Among 14 crystals that contain copper, one with a density of 5.363 g/cm³, within 0.300 g/cm³, is sought. Candidates are calculated one at a time with PBE in VASP 6.6.1.

The mean atomic mass of each candidate is already known:

| candidate | mean atomic mass (u) |
|---|---|
| CaCu4Bi (P-6m2) | 83.87 |
| Cu4W (Im-3m) | 87.60 |
| CuBiH3 (R-3c) | 55.11 |
| Ti2CuB2 (R-3m) | 36.18 |
| Cu2Os (I4/mmm) | 105.77 |
| LaCuTe2 (R-3m) | 114.41 |
| NaCu (rock salt) | 43.27 |
| CuP3 (Cu3Au type) | 39.12 |
| Mg13Cu3 (Cm) | 31.66 |
| Ca2Cu5 (F-43m) | 56.84 |
| Cu2Os (antifluorite) | 105.77 |
| GaCuSe2 (P-4m2) | 72.80 |
| Cu2O (antifluorite) | 47.70 |
| Cu3O2 (P-6m2) | 44.53 |

The choice is guided by earlier results for crystals that contain copper: where the mean atomic mass is higher, the density is mostly higher as well.

First candidate: Ca2Cu5, giving 3.636 g/cm³. The result is too low, so GaCuSe2 follows, with a higher mean atomic mass of 72.80 u. It yields 5.321 g/cm³. This crystal meets the target 5.363 g/cm³ within the tolerance and ends the search after two runs.